Which of 14 crystals of space group Pmm2 that contain oxygen has a density of 7.4 g/cm³, within 0.1 g/cm³? To answer this, we calculate the density of one candidate after another with rev-vdW-DF2 in VASP 6.6.1.

The known values of the mean atomic mass for the candidates are given in the following table.

```
candidate  mean atomic mass (u)
TaInPb2O6                 80.62
Ni2SBr2O                  54.21
ScNbPb2O6                 64.83
ScAlSb2O6                 41.15
CoBiSO2                   66.39
TiTaSn2O6                 56.22
NbSn2SbO6                 54.81
ScTaSn2O6                 55.93
WTe3O12                   47.41
ZnSnO2                    54.02
MgSn3O4                   55.55
Cr2TeCl2O                 53.08
Ga2TeI2O                  89.47
Ba2NbSbO6                 58.53
```

Since earlier results for crystals of space group Pmm2 that contain oxygen show that a higher mean atomic mass mostly accompanies a higher density, we let the mean atomic mass guide the choice.

For ScTaSn2O6, the first candidate, the density is found to be 6.7 g/cm³. This is too low, so a crystal with a higher mean atomic mass is taken next: Ba2NbSbO6, with a mean atomic mass of 58.53 u. It gives 6.4 g/cm³. The result for Ba2NbSbO6 has moved away from the target, contrary to the rule of thumb. Evidently the mean atomic mass is not all that determines the outcome. The search continues. As the result is too low, we proceed to CoBiSO2, whose mean atomic mass of 66.39 u is higher. The calculation gives 7.4 g/cm³. This crystal is therefore the one sought, and the search ends here.